This section shows how to search a set of 12 crystals that contain mercury for a maximum zone-centre phonon frequency without LO shift of 251.7 cm⁻¹, within 20.0 cm⁻¹. The maximum zone-centre phonon frequency without LO shift of each candidate is calculated in turn with MACE-MPA-0 in MACE. Before we begin, it is helpful to see the mean nearest-neighbour distance of each candidate. The values in the table come from earlier calculations.

| candidate | structure | mean nearest-neighbour distance (Å) |
|---|---|---|
| Cd4HgTe3S2 | Cm | 2.67 |
| Zn2BeHgTe4 | Pm | 2.60 |
| ZnHgSeS | P3m1 | 2.48 |
| LiHgO | P4/mmm | 2.18 |
| MgHgO2 | Amm2 | 2.15 |
| RbHgBr3 | cubic perovskite | 3.07 |
| MgAl4HgO8 | F-43m | 1.97 |
| RbHgSe | Cmcm | 3.13 |
| Nb6HgSn | Pm-3 | 2.73 |
| Zn2HgTe3 | I2_12_12_1 | 2.74 |
| Ba2CdHgO4 | Pmn2_1 | 2.37 |
| MgHgO2 | Pmmn | 2.12 |

Among crystals that contain mercury, a larger mean nearest-neighbour distance has mostly gone together with a lower maximum zone-centre phonon frequency without LO shift in earlier results. This helps us decide which candidate to try next.

We begin with Ba2CdHgO4. Its maximum zone-centre phonon frequency without LO shift comes out as 434.7 cm⁻¹. The result lies above the target. We therefore turn to Cd4HgTe3S2, which has a larger mean nearest-neighbour distance of 2.67 Å, and obtain 253.1 cm⁻¹. Since the value lies within the tolerance, this is the crystal we set out to find. In total the search required two runs.